This search looked among 12 crystals that contain nickel for one with a mean nearest-neighbour distance of 2.546 Å, within 0.010 Å. Candidates were calculated one after another using optB88-vdW in SIESTA. Each candidate's mean atomic mass was known beforehand, as listed here.

| candidate | mean atomic mass (u) |
|---|---|
| ZrNbNi4Si4 (Cmmm) | 53.1 |
| Ni3Sn4 (C2/m) | 93.0 |
| NiSBr (Pmmn) | 56.9 |
| Ni2Pd4Sn3 (Amm2) | 99.9 |
| CoNiPd2 (Cm) | 82.6 |
| Ni2SiGe (P2_1/m) | 54.5 |
| V6FeNi (Pm-3) | 52.5 |
| Co2NiRu (P4/mmm) | 69.4 |
| NiPt3 (Cu3Au type) | 161.0 |
| Co2NiSi6 (I4/mmm) | 38.3 |
| Ni3PtSi2Ge2 (Pm) | 71.6 |
| Co3NiSi3Ge (Pm) | 49.0 |

Earlier results for crystals that contain nickel showed that those with a higher mean atomic mass mostly had a larger mean nearest-neighbour distance. This guided the choice of candidates.

ZrNbNi4Si4 was taken as the first candidate. Its mean nearest-neighbour distance was 2.387 Å.

The value fell short of the target, so the search moved to a higher mean atomic mass, taking Ni3Sn4 (93.0 u). It gave 2.619 Å.

The straight line through the two latest results met the target at a mean atomic mass of about 80.4 u, and CoNiPd2, at 82.6 u, was the nearest candidate left. It gave 2.540 Å.

This crystal satisfied the target within the tolerance, and no further candidates were checked.